**Which of the crystals that contain rhodium has the maximum zone-centre phonon frequency without LO shift we want**

I looked for a crystal with a maximum zone-centre phonon frequency without LO shift of 200.0 cm⁻¹, within 10.0 cm⁻¹, among 9 crystals that contain rhodium, working through them one at a time with MACE-MPA-0 in MACE 0.3.16.

For every candidate the mean atomic mass was already available, as the table below shows.

```
candidate	structure	mean atomic mass (u)
CuRhO2	R-3m	50
ZnCuRh4O8	F-43m	48
Ti3AlRh4	Im-3m	73
Ta6RhIr	Pm-3	173
Pd2RhIr	C2/m	127
PtRh	P4/nmm	149
TiAlRh2	P4/mmm	70
AlCo2Rh	R-3m	62
Al10Ni3PtRh	Pm	50
```

In earlier results for crystals that contain rhodium, the ones with a higher mean atomic mass mostly have a lower maximum zone-centre phonon frequency without LO shift, so I picked candidates with that in mind.

The first candidate was Ti3AlRh4, with a maximum zone-centre phonon frequency without LO shift of 278.3 cm⁻¹. Being too high, the result pointed to a crystal with a higher mean atomic mass. That was Pd2RhIr, at 127 u, with a result of 211.1 cm⁻¹. From a straight line through the last two results I estimated a mean atomic mass of about 136 u, and PtRh, at 149 u, was the closest one still untried. Its result was 204.7 cm⁻¹. That matches 200.0 cm⁻¹, so this crystal is the one the search was after.